Which pressure gives W4Si3Ge5 (Imm2) a lattice parameter c of 8.038 Å, within 0.008 Å? To find out, we ran r2SCAN+SOC calculations in the unnamed code at several settings. The available settings for this search are 0, 5, 10 and 15 GPa, so the answer has to be taken from these alone.

We begin at 15 GPa, which yields 7.882 Å. With the value too low, the choice of the next setting follows from the fact that pressure usually shortens the lattice parameters. Accordingly, 10 GPa is tried next, and it yields 7.928 Å.

From a straight line through the latest two values, the target falls at roughly -2.0 GPa. Running the nearest setting, 0 GPa, gives 8.036 Å. This is within the tolerance of the target, so the search ends here.